# Finding the share of Se replaced by Te that gives Sb8Se5S7 (Pm) the lattice parameter c we want

At what share of Se replaced by Te does the lattice parameter c of Sb8Se5S7 (Pm) reach 12.07 Å, to within 0.03 Å? In this example we answer that question with PBE+D3(BJ) calculations in VASP 6.6.1. We are limited to a fixed set of settings here, namely 0, 20, 60, 80 and 100 %, so no other values can be chosen.

A first run at 0 % returns 11.48 Å. Our first run sat at one end of the range of settings, and the value it gave was too low. The only way forward is towards the other end, so we try 60 % next and obtain 11.86 Å.

A linear estimate from the last two runs points to about 93 %. The nearest setting we can use is 100 %, and it gives 12.09 Å. The result is close enough to the target value of 12.07 Å, so no further runs are needed.